The exercise asked at which biaxial strain in the (0001) plane the minimum direct gap of Rb2PdC2 (P-3m1) reached 1.564 eV, within 0.005 eV. Calculations with PW91 in PySCF were used to answer it. Before these calculations, the crystal structures had been relaxed with PBE. Calculations were limited to the settings -1.5, -0.75, 0, +0.75 and +1.5 %.

Starting at 0 %, we found 1.540 eV.

Too low, but one run alone did not reveal which way to move. A run at +0.75 % followed and gave 1.516 eV.

The linear estimate from the last two runs was about -0.75 %. The closest setting available was -0.75 %, and it gave 1.565 eV.

The value was within the tolerance of the target, which ended the search.